Runs with Tersoff in LAMMPS are used to pin down the pressure at which the volume per atom of SiGe2 (Imm2) equals 20.004 Å³, to within 0.080 Å³. Worth bearing in mind that runs are limited to 0, 2, 4 and 8 GPa.

A first calculation at 0 GPa comes out at 21.711 Å³. Because pressure lowers the volume per atom, and the current value is too high, 2 GPa is the setting to try next. It gives 21.216 Å³. On a straight line through the last two results, the target would lie at about 6.9 GPa. The nearest setting to hand is 8 GPa. It gives 20.015 Å³. That is near enough to 20.004 Å³. Search finished after three runs.